Which of 10 crystals of space group P3m1 that contain sulfur gives a minimum direct gap of 0.8 eV? We accept results within 0.1 eV. Calculations use r2SCAN in VASP 6.6.1, one candidate at a time. The geometries come from an earlier relaxation with PBE.

The table below gives the known mean atomic mass of each candidate.

```
candidate   mean atomic mass (u)
Zn2SeS                     60.45
Cd6TeSe2S3                 88.02
Pb3TeSeS                  143.37
Mg3Cd3SeS5                 54.12
MgCdS2                     50.21
Zn4Te2SeS                  78.47
CaTiSO2                    30.40
ZnHgS2                     82.52
Ca2Zn2SeS3                 48.26
Mg8SeS7                    31.11
```

In earlier results for crystals of space group P3m1 that contain sulfur, candidates whose mean atomic mass is higher mostly have a minimum direct gap that is smaller. We rely on this when choosing. The search begins with Mg3Cd3SeS5, which gives 2.1 eV. Above target. The next choice is Cd6TeSe2S3, with a higher mean atomic mass of 88.02 u. Its result is 0.2 eV. The last two results suggest, by a straight line, a mean atomic mass of about 77.31 u. Among those left, Zn4Te2SeS is nearest with 78.47 u. It yields 0.8 eV. This crystal meets the target of 0.8 eV within the tolerance. We stop here, after three runs.